### A crystal with the chosen maximum zone-centre phonon frequency without LO shift among crystals with the rock-salt structure

I am looking for a crystal among 10 crystals with the rock-salt structure whose maximum zone-centre phonon frequency without LO shift is 471 cm⁻¹, within 20 cm⁻¹. Each candidate is calculated in turn with PBE in the unnamed plane-wave code.

For each candidate, the table below lists the bulk modulus from earlier calculations.

```json
[
  {"candidate": "BaS", "bulk modulus (GPa)": 41.8},
  {"candidate": "BaTe", "bulk modulus (GPa)": 28.6},
  {"candidate": "PbS", "bulk modulus (GPa)": 53.1},
  {"candidate": "TaC", "bulk modulus (GPa)": 325.1},
  {"candidate": "MnS", "bulk modulus (GPa)": 52.6},
  {"candidate": "KCl", "bulk modulus (GPa)": 16.3},
  {"candidate": "RbCl", "bulk modulus (GPa)": 14.2},
  {"candidate": "MgO", "bulk modulus (GPa)": 149.1},
  {"candidate": "HfN", "bulk modulus (GPa)": 264.7},
  {"candidate": "BaSe", "bulk modulus (GPa)": 36.0}
]
```

For crystals with the rock-salt structure, earlier results suggest that a higher bulk modulus mostly goes with a higher maximum zone-centre phonon frequency without LO shift, and the choice of candidates follows this.

Starting with TaC, the maximum zone-centre phonon frequency without LO shift is 540 cm⁻¹. Too high, so I pick HfN, whose bulk modulus is lower at 264.7 GPa. Its result is 479 cm⁻¹. The search is complete after two runs, since this crystal is the one that was looked for.